Goal: a minimum direct gap of 0.423 eV, within 0.100 eV, among 12 crystals of three elements. Candidates are run singly with r2SCAN in VASP. The table lists the volume per atom of every candidate, taken from earlier calculations.

| candidate | volume per atom (Å³) |
|---|---|
| BiVO4 (I4_1/amd) | 14.4 |
| TiCdN2 (P3m1) | 12.2 |
| B3AsP2 (Cm) | 12.3 |
| YSc4N5 (R-3m) | 12.1 |
| Mg3Zr2O7 (Cmc2_1) | 11.3 |
| MnSnO3 (R-3) | 12.1 |
| In6AsP5 (C222) | 26.2 |
| AlIn6As7 (Cm) | 27.6 |
| Ca3CdO4 (Cmmm) | 13.7 |
| Ge2SeS (P4/nmm) | 22.5 |
| Y3Al4N7 (C2/m) | 11.4 |
| TiPdSn (half-Heusler) | 19.6 |

Among crystals of three elements, a larger volume per atom has mostly gone with a smaller minimum direct gap in earlier results. The search uses this to choose candidates.

1. The search starts with In6AsP5: minimum direct gap is 0.866 eV.
2. AlIn6As7 follows, chosen for its larger volume per atom of 27.6 Å³. Result: 0.370 eV.

The result lies within the tolerance, so the search stops at this crystal.